For SiGe (R-3m), we looked for the biaxial strain in the (0001) plane at which the mean nearest-neighbour distance was 2.3919 Å, give or take 0.0010 Å. We ran SevenNet-l3i5 in SevenNet 0.13.0 at one setting after another. We restricted ourselves to -2, -1, 0, +1 and +2 %, because no calculations could be carried out at any other setting.

We began with a run at 0 %, which gave 2.4089 Å.

At this point the value was too high. We knew that stretching a crystal usually moves its atoms apart, so we chose −2 % as the next setting, on the side that this pointed to. It gave 2.3921 Å. This met the target of 2.3919 Å within the tolerance, so we stopped.